This memo describes a search for the thickness of a film with (10-10) faces at which MoSiC2 (P6_3mc) has a mean nearest-neighbour distance of 1.8865 Å, with a tolerance of 0.0020 Å. The calculations use PET-OMAD-S in UPET. Only the following settings can be evaluated: 5.4, 8, 10.7 and 13.4 Å.

A first calculation at 5.4 Å yields 1.8540 Å. The opening run was placed at the end of the range and returned a value below the target. This leaves candidate settings on one side only. The run at 10.7 Å follows and yields 1.8860 Å. The result is close enough to the target, and the search stops after two runs.